We sought, among 14 crystals of space group Pmc2_1, a crystal with a Young's modulus of 219.0 GPa to within 8.0 GPa. Candidates were calculated one after another with PET-MAD-S 1.6 using UPET 0.3.1. As a starting point, the table below lists the volume per atom of each candidate as obtained in earlier calculations.

```
candidate   volume per atom (Å³)
TiPdSi2                   14.719
LaTiSi2                   21.267
Cs2HgTeS                  42.828
TaSbO5                    15.472
Al4RuOs                   13.927
Ga2PN                     15.382
SrLi2CdSb2                26.437
Al2PN                     14.803
ZnCdSe2                   25.644
TiMoSi2                   14.230
SrTaNO2                   13.271
Th2SiGe                   24.172
In2PN                     20.100
Pt2SiPb                   19.683
```

The choice of candidates was guided by earlier results for crystals of space group Pmc2_1, in which a larger volume per atom mostly goes with a lower Young's modulus. The search started with TaSbO5, whose Young's modulus comes out as 69.6 GPa. As the result falls short of the target, we turned to a crystal with a smaller volume per atom, namely SrTaNO2 (13.271 Å³), which yields 215.5 GPa. The result lies within the tolerance, and this crystal is therefore the one sought.